Search for a specified mean nearest-neighbour distance in crystals that contain scandium

Which of 11 crystals that contain scandium has a mean nearest-neighbour distance of 1.56 Å, within 0.03 Å? We answer this by calculating the mean nearest-neighbour distance of one candidate after another with PBE+D3(BJ) in the unnamed plane-wave code. Below, each candidate is listed with its known mean atomic mass.

```json
[
  {"candidate": "ScSbTe2S", "structure": "R3m", "mean atomic mass (u)": 90.8},
  {"candidate": "Sc2Bi2AsCl", "structure": "P3m1", "mean atomic mass (u)": 103.0},
  {"candidate": "Sc3BiTe5Se", "structure": "Cm", "mean atomic mass (u)": 106.1},
  {"candidate": "ScSbSe3", "structure": "Pnma", "mean atomic mass (u)": 80.7},
  {"candidate": "ScN", "structure": "rock salt", "mean atomic mass (u)": 29.5},
  {"candidate": "ScB5N6", "structure": "P-6m2", "mean atomic mass (u)": 15.3},
  {"candidate": "ScVSe2S2", "structure": "P3m1", "mean atomic mass (u)": 53.0},
  {"candidate": "ScNbCl8", "structure": "P2", "mean atomic mass (u)": 42.1},
  {"candidate": "ScSbTe3", "structure": "C2/m", "mean atomic mass (u)": 109.9},
  {"candidate": "Ba2ScNbO6", "structure": "Fm-3m", "mean atomic mass (u)": 50.9},
  {"candidate": "Sc2Br3Cl3", "structure": "R3", "mean atomic mass (u)": 54.5}
]
```

For crystals that contain scandium, earlier results indicate that the mean nearest-neighbour distance is mostly larger where the mean atomic mass is higher. This trend guides the search.

As the first candidate, Sc3BiTe5Se has a mean nearest-neighbour distance of 2.81 Å. Being above the target, the result calls for a lower mean atomic mass. The next candidate, ScN at 29.5 u, gives 2.24 Å. This is above the target, so a crystal with a lower mean atomic mass is next: ScB5N6, with 15.3 u. It gives 1.58 Å. ScB5N6 gives 1.58 Å, which meets the target, and the search ends.